At which biaxial strain in its plane does the ionisation energy of BiSbTe2S (single layer) reach 5.166 eV, within 0.009 eV? We answer this with calculations using TPSS in VASP 6.6.1. All structures had first been relaxed with PBE. The properties were then calculated with another method. Only the following settings can be used in a run: -1, -0.5, 0 and +1 %.

Starting at 0 %, the calculation gives 5.263 eV. Too high. A single run does not say which way to change the setting, so the next run is at -1 %. It gives 5.170 eV. No further runs are needed, because this value is within the tolerance. In total, the search took two runs.